Which of the 14 crystals that contain aluminium reaches a bulk modulus of 85.3 GPa, within 7.0 GPa? The candidates are calculated in turn with PET-OMat-S+D3(BJ), using UPET 0.3.1. The following table gives the volume per atom of the candidates, as obtained in earlier calculations.

| candidate | structure | volume per atom (Å³) |
|---|---|---|
| Al3In3As2P4 | Cm | 23.582 |
| Al3CuP2Se2 | P-4m2 | 20.721 |
| Al5AsP4 | I-4 | 20.723 |
| AlB2AsP2 | Imm2 | 14.745 |
| Al2SeS | P-6m2 | 22.860 |
| ScAlGaN3 | P3m1 | 9.666 |
| ScAl2InN4 | P4/mmm | 10.351 |
| Al2InSb2As | Cm | 28.583 |
| Al4As3P | P-43m | 22.104 |
| Al3SbAsP | Cm | 23.759 |
| Al2InAsP2 | I-4m2 | 22.710 |
| MgAlSe2I | P2/m | 26.740 |
| AlInAs2 | P-4m2 | 25.452 |
| TaAlCl8 | P2 | 28.141 |

Since earlier results for crystals that contain aluminium show that a larger volume per atom mostly comes with a lower bulk modulus, the candidates are chosen with this in mind.

Starting with Al2SeS, the bulk modulus is found to be 31.8 GPa. Too low. We move to a smaller volume per atom and take Al3CuP2Se2, whose volume per atom is 20.721 Å³. The result is 79.9 GPa. With this value the target of 85.3 GPa is met within the tolerance, and this crystal is taken as the one sought.